Finding the right effective electron mass among crystals that contain magnesium

Goal: find which of 11 crystals that contain magnesium has an effective electron mass of 0.04 mₑ, within 0.01 mₑ. We calculate the effective electron mass one candidate at a time with PBE in FLEUR. The crystal structures were relaxed beforehand with PBEsol. Below is the band gap per candidate, as found in earlier calculations.

\begin{tabular}{lrr}
\hline
candidate & structure & band gap (eV) \\
\hline
MgZnSiSnO6 & R3 & 2.7 \\
Mg2BrCl3 & P-6m2 & 3.0 \\
MgZn2CdO4 & I-42m & 0.9 \\
MgHfTiPbO6 & F-43m & 1.8 \\
CaMg2Bi2 & P-3m1 & 0.6 \\
SrMg2N2 & P-3m1 & 1.9 \\
Mg4H7F & Amm2 & 4.0 \\
CaMg2BiAs & P3m1 & 0.6 \\
MgGeO3 & R-3 & 4.0 \\
Mg2Zn3CdO6 & R3 & 1.3 \\
MgPbSeS & R3m & 0.8 \\
\hline
\end{tabular}

In earlier results for crystals that contain magnesium, those with a larger band gap mostly showed a larger effective electron mass. So we lean on the band gap when choosing.

We started with MgPbSeS. Its effective electron mass comes out at 0.28 mₑ. The last result is above the target, so the search moves to a smaller band gap. CaMg2Bi2, with 0.6 eV, gives 0.04 mₑ. This one fits 0.04 mₑ within the tolerance, so the search ends here after two runs.